Using VASP with PBE, I looked for the biaxial strain in the (100) plane at which the volume per atom of TaNbNi6 (Pmm2) came to 12.49 Å³, allowing a deviation of 0.02 Å³. I was limited to runs at -1.5, -0.75, 0, +0.75 and +1.5 %, so no intermediate settings were tried.

The first run, at 0 %, gave 12.37 Å³. The result so far was too low, and stretching a crystal usually gives it more volume. That pointed to +1.5 % as the next setting, which gave 12.60 Å³. The last two runs, joined by a straight line, pointed to about +0.78 %. The closest setting I could use was +0.75 %, and it gave 12.48 Å³. Since that was close enough to 12.49 Å³, no further runs were needed.